The aim is to set the biaxial strain in the (0001) plane so that ZrMoS4 (P-6m2) reaches a maximum zone-centre phonon frequency without LO shift of 447 cm⁻¹, to within 1 cm⁻¹. Calculations with LDA in CP2K 2026.2 are used for this. We can only run the calculations at -2.4, -1.6, -0.8 and 0 %.

The first run is at 0 %. It gives 428 cm⁻¹.

Starting at an extreme setting gave a value that was too low. Only one direction is now open. The next run uses -1.6 % and returns 441 cm⁻¹.

From the last two runs, a linear estimate gives roughly -2.34 %. The closest setting we can use is -2.4 %. There the value is 447 cm⁻¹.

That lies within the tolerance. The search is complete after three runs.